Selecting from crystals that contain carbon by minimum direct gap

To find a minimum direct gap of 1.314 eV, within 0.200 eV, among 8 crystals that contain carbon, we calculate the minimum direct gap of single candidates in turn, with SOGGA in VASP 6.6.1. The crystal structures used here had been relaxed beforehand with HSE06+D3. Each candidate's mean atomic mass is already available. The table below collects these values.

| candidate | mean atomic mass (u) |
|---|---|
| CS2 (Cmce) | 25.38 |
| Se2C (Pnma) | 56.65 |
| CF4 (C2/c) | 17.60 |
| H12C11S (P-1) | 7.34 |
| Te2C (Pnma) | 89.07 |
| Se2C (rutile) | 56.65 |
| CO2 (Pnma) | 14.67 |
| CS2 (Pnma) | 25.38 |

We let earlier results for crystals that contain carbon guide the choice. In those, a higher mean atomic mass mostly came with a smaller minimum direct gap.

Our first candidate, Se2C (rutile), has a minimum direct gap of 2.418 eV. This is too high, so we turn to a crystal with a higher mean atomic mass: Te2C, whose mean atomic mass is 89.07 u. It gives 1.219 eV. That is close enough to the target of 1.314 eV, so this crystal is our answer.